### Determination of the biaxial strain in the (111) plane at which Al (fcc) attains a specified volume per atom

Calculations with LDA in SIESTA 5.4.2 are used to establish the biaxial strain in the (111) plane that gives Al (fcc) a volume per atom of 16.1 Å³, to within 0.1 Å³. Only the settings -0.8, 0, +0.8 and +1.6 % can be used for runs.

At 0 %, a value of 15.8 Å³ is obtained.

The current value being too low, the next setting is taken on the side indicated by the fact that stretching a crystal usually gives it more volume. At +0.8 %, 15.9 Å³ is found.

Since the target was approached but not reached, the search is continued to +1.6 %, where 16.1 Å³ is obtained.

The result agrees with the target, 16.1 Å³, to within the tolerance. The search is therefore stopped.